At which biaxial strain in the (11-20) plane does the volume per atom of In2SbAs (R3m) reach 33.4 Å³, within 0.1 Å³? We answer this with PET-OMat-S calculations in UPET. We can run calculations only at -1.6, -0.8, 0, +0.8 and +1.6 %.

Starting at +1.6 %, the calculation gives 33.8 Å³. Because stretching a crystal usually gives it more volume, a result that is too high points to +0.8 % as the next setting. That run gives 33.4 Å³. The result matches the target of 33.4 Å³ within the tolerance, and the search stops after two runs.